## Matching a required estimated Vickers hardness within a set of crystals that contain phosphorus

The task is to pick out, from 17 crystals that contain phosphorus, a crystal whose estimated Vickers hardness is 8.67 GPa within 0.70 GPa. Candidates are run one after another with PET-MAD-S 1.6 in UPET 0.3.1.

Table of mean nearest-neighbour distances for the candidates, taken from earlier calculations:

```json
[
  {"candidate": "Al4As3P", "structure": "P-4m2", "mean nearest-neighbour distance (Å)": 2.4316},
  {"candidate": "Al3Ga2P4N", "structure": "Imm2", "mean nearest-neighbour distance (Å)": 2.2045},
  {"candidate": "AlGa5As3P3", "structure": "Pm", "mean nearest-neighbour distance (Å)": 2.3951},
  {"candidate": "Ga5Sb3P2", "structure": "Imm2", "mean nearest-neighbour distance (Å)": 2.4597},
  {"candidate": "AlB3SbP3", "structure": "Amm2", "mean nearest-neighbour distance (Å)": 2.0844},
  {"candidate": "AlGaInAsP2", "structure": "Pmm2", "mean nearest-neighbour distance (Å)": 2.4137},
  {"candidate": "In2AsP", "structure": "P2_1/m", "mean nearest-neighbour distance (Å)": 2.4590},
  {"candidate": "In5As3P2", "structure": "R3m", "mean nearest-neighbour distance (Å)": 2.5896},
  {"candidate": "AlInSbP", "structure": "Pm", "mean nearest-neighbour distance (Å)": 2.5231},
  {"candidate": "In3AsPN", "structure": "P3m1", "mean nearest-neighbour distance (Å)": 2.3711},
  {"candidate": "In10Sb3As6P", "structure": "P1", "mean nearest-neighbour distance (Å)": 2.6552},
  {"candidate": "Al2GaSbP2", "structure": "P3m1", "mean nearest-neighbour distance (Å)": 2.4112},
  {"candidate": "AlB5P5N", "structure": "P31m", "mean nearest-neighbour distance (Å)": 1.8407},
  {"candidate": "B5As2P3", "structure": "C2", "mean nearest-neighbour distance (Å)": 1.9847},
  {"candidate": "In4Sb3P", "structure": "Pmm2", "mean nearest-neighbour distance (Å)": 2.6989},
  {"candidate": "GaInSbP", "structure": "Pmm2", "mean nearest-neighbour distance (Å)": 2.5250},
  {"candidate": "AlIn2AsP2", "structure": "Cm", "mean nearest-neighbour distance (Å)": 2.4490}
]
```

In earlier results for crystals that contain phosphorus, a lower estimated Vickers hardness was mostly found together with a larger mean nearest-neighbour distance. This steers the choice. First candidate: AlGaInAsP2, estimated Vickers hardness 5.88 GPa. The value is too low, so the next pick has a smaller mean nearest-neighbour distance. In3AsPN, with 2.3711 Å, gives 4.65 GPa. This went the wrong way. In3AsPN does not follow the rule, so there is more to it than the mean nearest-neighbour distance. Search continues. Going to a smaller mean nearest-neighbour distance because the value is too low: Al3Ga2P4N, mean nearest-neighbour distance 2.2045 Å, result 8.74 GPa. This crystal meets the target of 8.67 GPa. Search ended after three runs.